Here the task is to find, among 13 crystals of three elements, a crystal whose band gap is 2.91 eV, with a tolerance of 0.10 eV. Each candidate is calculated separately with SCAN, running GPAW 26.7.0. The geometries used here come from an earlier relaxation with PBEsol, which is a different method. The following table gives the mean atomic mass of the candidates, which is known beforehand.

| candidate | structure | mean atomic mass (u) |
|---|---|---|
| Si14GeSn | P-42m | 36.5 |
| LaAlO3 | P3m1 | 42.8 |
| MgGeO3 | R-3 | 29.0 |
| La4Ti3O12 | R-3 | 46.9 |
| HgSnS2 | R-3m | 95.9 |
| Hg2TeSe | P-4m2 | 151.9 |
| Li2CuCl3 | P-3m1 | 30.6 |
| HfSiC2 | P-4m2 | 57.6 |
| GaAuSe2 | P3m1 | 106.2 |
| GaIn3N4 | P-4m2 | 58.8 |
| NbWMo | I4mm | 124.2 |
| BaFe2P2 | I4/mmm | 62.2 |
| Sn4Se3S5 | Cm | 72.7 |

Within crystals of three elements, earlier results point to a trend: the mean atomic mass and the band gap mostly move in opposite directions. I choose the next candidate with this in mind.

The first candidate is HgSnS2. It gives 0.00 eV.

That is too low, so I turn to a crystal with a lower mean atomic mass: Li2CuCl3, at 30.6 u. It gives 2.97 eV.

That is within the tolerance, so this is the crystal I was looking for.